We seek the uniaxial strain along y at which the volume per atom of AgInTe2 (chalcopyrite) comes to 33.13 Å³, within 0.10 Å³. Each run is a calculation with PBE in the unnamed code. The settings open to calculation are -5.48, -0.7, 0 and +0.78 %.

We begin at 0 %. The result is 35.07 Å³. The value so far is too high. It is known that stretching a crystal usually gives it more volume. The next setting is therefore -0.7 %, on the side this points to. It gives 34.82 Å³. By a linear estimate, the target lies at about -5.43 %. The closest setting we can use is -5.48 %, which gives 33.15 Å³. This value is close enough to the target of 33.13 Å³. No further run is needed.

The runs discussed so far are summarised in the table below, in the sequence in which they were performed.

```
strain (%)	volume per atom (Å³)
0	35.07
-0.7	34.82
-5.48	33.15
```